We calculate the maximum zone-centre phonon frequency without LO shift of 10 crystals that contain samarium with PET-OMat-S in UPET 0.3.1, one candidate at a time, until one comes within 20.0 cm⁻¹ of 261.7 cm⁻¹.

Earlier calculations give the bulk modulus of all candidates, collected in the following table.

| candidate | structure | bulk modulus (GPa) |
|---|---|---|
| LaSm | R-3m | 27 |
| SmLuTe2 | R-3m | 61 |
| Li2NdSm | Heusler | 26 |
| SmAuO3 | cubic perovskite | 144 |
| NaSmS2 | P4/mmm | 60 |
| LaSmSb2Te2 | P4mm | 54 |
| LaSmCu2Rh2 | Imm2 | 104 |
| SmTi2AlN | P4/mmm | 117 |
| SmBiTe | P4/nmm | 50 |
| SmAgO3 | cubic perovskite | 152 |

Among crystals that contain samarium, a higher bulk modulus has mostly gone with a higher maximum zone-centre phonon frequency without LO shift in earlier results, and the search uses this to choose candidates.

To begin, we calculate SmBiTe and obtain 119.2 cm⁻¹. Too low, so we pick a candidate with a higher bulk modulus. SmLuTe2 has 61 GPa and gives 147.8 cm⁻¹. A linear estimate from the last two results points to a bulk modulus of roughly 105 GPa. We take LaSmCu2Rh2, at 104 GPa the nearest one left, and obtain 253.4 cm⁻¹. This is the crystal we were looking for, and the search ends here.